# Screening of crystals of space group Pm by effective hole mass

The task is to identify which of 11 crystals of space group Pm reaches an effective hole mass of 0.576 mₑ within 0.040 mₑ. Calculations with LDA in VASP treat one candidate at a time. The geometries had been optimized with PBEsol prior to the calculations reported here.

Earlier calculations give the band gap of each candidate, listed in the following table.

| candidate | band gap (eV) |
|---|---|
| Si3Ge3N8 | 3.3 |
| ScInN2 | 1.4 |
| ZrSi4GeN8 | 2.5 |
| Al3InAs3P | 1.0 |
| MgZnCd2S4 | 1.5 |
| Zr3HfO8 | 4.2 |
| BiSbP2O8 | 3.6 |
| TiSi2Ge3N8 | 2.1 |
| BiSbAsPO8 | 3.2 |
| Mg2Sn2SeS3 | 0.3 |
| Si2Ge3SnN8 | 2.2 |

Among crystals of space group Pm, a larger band gap mostly goes with a larger effective hole mass, according to earlier results. The search makes use of this.

The search starts with BiSbAsPO8, whose effective hole mass comes out as 0.904 mₑ.

The result lies above the target. The search therefore moves to Si2Ge3SnN8, whose band gap is smaller at 2.2 eV, and obtains 1.421 mₑ.

With Si2Ge3SnN8, the result moved away from the target. The band gap is therefore not all that counts, and further candidates are needed. To bring the value down, the next candidate is Mg2Sn2SeS3, with a smaller band gap of 0.3 eV. Its result is 0.299 mₑ.

A linear estimate from the last two results puts the target near a band gap of 0.8 eV. The nearest remaining candidate is Al3InAs3P (1.0 eV), which yields 0.221 mₑ.

Against the rule of thumb, the result for Al3InAs3P lies further from the target. The band gap alone does not determine the outcome, so the search proceeds. Because the result is too low, ScInN2 is calculated next. Its band gap of 1.4 eV is larger, and it yields 0.569 mₑ.

The crystal therefore meets the requirement, and no further candidate is examined.